## Selection of crystals that contain magnesium by band gap

The question was which of 12 crystals that contain magnesium had a band gap of 3.1 eV, within 0.1 eV. The band gap was calculated for one candidate at a time with PBEsol in the unnamed code.

The following table gives the known mean atomic mass of each candidate.

```
candidate	structure	mean atomic mass (u)
Mg2Ge2As3P	C2	56.2
MgZnIn4O8	F-43m	48.4
Mg4ZrGeO8	I-4	27.8
Mg4TeS3	Pm	40.1
Mg2TaO3	P-3m1	46.3
MgHfN2	I4_1/amd	57.7
Na4Mg4Sb3P	Cm	48.8
LiMgAuSn	F-43m	86.7
Mg2GeSnAsP3	P1	51.0
Mg2SnPbS4	Cmmm	62.8
MgH2	Pbcn	8.8
Mg2CdWTe6	Imm2	111.0
```

Among crystals that contain magnesium, a higher mean atomic mass had mostly gone with a smaller band gap in earlier results. The choice was guided by this.

For the first candidate, Na4Mg4Sb3P, the result was 0.4 eV.

To raise the value, Mg4ZrGeO8 was calculated next, its mean atomic mass being 27.8 u and thus lower. The result was 3.1 eV.

The crystal therefore met the requirement, and the search stopped here.